Here the goal is a density of 9.49 g/cm³, to within 0.20 g/cm³, among 12 crystals of space group I4/mmm. I did the calculations one by one with vdW-DF3-opt2 in Quantum ESPRESSO.

For each candidate I already had the mean atomic mass, shown in this table.

| candidate | mean atomic mass (u) |
|---|---|
| Ti6TaCu4Mo | 68.2 |
| Sr2WO4 | 60.4 |
| AlCu5Hg2 | 93.2 |
| AgPd3 | 106.8 |
| AgAu3 | 174.7 |
| Sr2SiO4 | 38.2 |
| SiPb2O4 | 72.4 |
| TaAl3 | 65.5 |
| AlCu5Au2 | 92.3 |
| Cd2SiO4 | 45.3 |
| CuAuSn | 126.4 |
| Zn2AlCu5 | 59.4 |

In earlier results for crystals of space group I4/mmm, the ones with a higher mean atomic mass mostly had a higher density, which is what I used here.

1. I started with AlCu5Hg2, which gives 10.89 g/cm³.
2. With the value too high, the next candidate is SiPb2O4, with a lower mean atomic mass (72.4 u). It yields 9.37 g/cm³.

This is the one, and the search ends here.